**Finding a crystal with a chosen density among crystals that contain nitrogen**

The search covers 11 crystals that contain nitrogen. Its aim is a density of 7.6 g/cm³, within 0.1 g/cm³. Each step is one calculation with LDA in Quantum ESPRESSO.

Already known for all candidates is the mean atomic mass. It appears in the table.

| candidate | structure | mean atomic mass (u) |
|---|---|---|
| ScN | rock salt | 29.5 |
| Ti3Nb2N5 | R-3m | 39.9 |
| TaN | zinc blende | 97.5 |
| TiMoN2 | P6_3/mmc | 43.0 |
| YAl3N4 | I4/mmm | 28.2 |
| Ga4InN5 | R3m | 46.4 |
| Sc3InN | Pm-3m | 52.7 |
| YScN2 | Cm | 40.5 |
| AlIn2N3 | P-3m1 | 49.8 |
| Li2CN2 | I4/mmm | 10.8 |
| ScGaInN3 | C2/m | 45.3 |

Earlier results for crystals that contain nitrogen show a trend. Those with a higher mean atomic mass mostly have a higher density. This guides the choice of candidate. First, Ti3Nb2N5 is calculated. It gives 6.9 g/cm³. The target is higher. Hence ScGaInN3 is tried, whose mean atomic mass is higher at 45.3 u. Its value is 6.9 g/cm³. The value is too low. The search moves to a higher mean atomic mass. For AlIn2N3, with 49.8 u, the result is 7.6 g/cm³. The result for AlIn2N3 is 7.6 g/cm³. This satisfies the target. In total, three runs were needed.